We asked at which pressure the band gap of Na3CuI4 (R-3m) reaches 1.826 eV, to within 0.007 eV, and answered this with PBE calculations in VASP. Runs could be performed only at 0, 0.5, 1, 1.5 and 2 GPa.

Starting at 0 GPa, we obtain 1.755 eV. Because the first run was made at an extreme setting and its value came out too low, the search can move in one direction only. With 0.5 GPa, the result is 1.827 eV. This value is close enough to the target of 1.826 eV, and no further runs are needed.